Screening crystals of four elements for a target longitudinal speed of sound

Which of 12 crystals of four elements has a longitudinal speed of sound of 8.016 km/s, to within 0.200 km/s? To answer this, the longitudinal speed of sound is calculated candidate by candidate with PET-MAD-S 1.6, using UPET 0.3.1.

The table below gives, for each candidate, the volume per atom obtained in earlier calculations.

| candidate | structure | volume per atom (Å³) |
|---|---|---|
| Hf2TiC2N | P3m1 | 11.492 |
| Ra2SrP2O8 | R-3m | 15.206 |
| Na2AlCoO4 | C2/m | 9.303 |
| TaCu3As2I2 | Cmm2 | 25.378 |
| Li4La4Si5Ge | Cm | 21.238 |
| Na2Mg2CS | P4mm | 18.235 |
| Ga6Sb3AsP2 | P3m1 | 24.869 |
| Cu3Au2PdSn6 | R3 | 20.358 |
| Hf2TaNbN4 | P-6m2 | 11.012 |
| ScAlIn2N4 | Cm | 13.895 |
| ZrHfTi2N4 | Cm | 10.810 |
| Pb4TeSe2S | C2/m | 30.166 |

The choice of candidate follows a trend seen in earlier results for crystals of four elements: where the volume per atom is larger, the longitudinal speed of sound is mostly lower.

As the first candidate we take Hf2TiC2N. Its longitudinal speed of sound comes out at 6.603 km/s. To raise the value toward the target, a crystal with a smaller volume per atom is chosen next: ZrHfTi2N4, at 10.810 Å³, which gives 7.152 km/s. Since the result lies below the target, we turn to a crystal with a smaller volume per atom, namely Na2AlCoO4 at 9.303 Å³. It gives 7.946 km/s. Since the value falls inside the tolerance, the search ends here with this crystal as the one sought.